## Sc2GaIn2N5 (R3m) and pressure: a step-by-step search for a wanted minimum direct gap

Our question is at what pressure the minimum direct gap of Sc2GaIn2N5 (R3m) reaches 2.582 eV, allowing a tolerance of 0.030 eV. To answer it, we run calculations with SCAN in VASP 6.6.1. The structures used here were not relaxed with the same method but had been relaxed beforehand with PBEsol. Only 0, 5, 10 and 20 GPa are available as settings for the runs, and any answer must be chosen from among them.

At 0 GPa, the starting point of the search, the result is 2.250 eV. Since the first run sat at the edge of the available settings and its value was too low, all remaining candidates lie on one side. Of these, 5 GPa comes next, and it gives 2.434 eV. Using a straight line through the last two points, we estimate that the target lies at about 9.0 GPa. The run at 10 GPa, the nearest available setting, yields 2.599 eV. The result lies within the tolerance, which means the search is finished. Reaching 2.582 eV took three runs.

The table below lists every run described above, in the order in which we carried them out.

```
pressure (GPa)  minimum direct gap (eV)
0                                 2.250
5                                 2.434
10                                2.599
```